Among 8 crystals of space group Fmm2 that contain arsenic, the one with a density of 4.194 g/cm³ is to be found, to within 0.080 g/cm³. The candidates are calculated one at a time in SIESTA with PBE.

Before the search is started, the mean atomic mass is known for every candidate, as shown below.

```
candidate      mean atomic mass (u)
Cu3AsP2Cl2                     49.8
AlGa3As2N2                     51.8
Ga2In2AsN3                     60.8
Al3GaSb2As2                    68.0
Ga4In4SbAs5P2                  81.0
Al3GaAs2N2                     41.1
CuPd5As2P2                     80.7
Ga4In4Sb5AsP2                  92.7
```

Among crystals of space group Fmm2 that contain arsenic, a higher mean atomic mass has mostly been found together with a higher density in earlier results. The search is guided by this rule.

The search is started with Ga4In4Sb5AsP2. Its density comes out as 5.114 g/cm³.

The value is too high. The next candidate is therefore CuPd5As2P2, whose mean atomic mass of 80.7 u is lower, and 7.244 g/cm³ is found for it.

The result for CuPd5As2P2 has moved away from the target, against the rule of thumb. So mean atomic mass is not all that counts, and the search is continued. A lower mean atomic mass should bring the value down, so Al3GaAs2N2 is chosen, with 41.1 u. Its result is 4.116 g/cm³.

This result lies within the tolerance, and the search among the crystals is stopped here after three runs.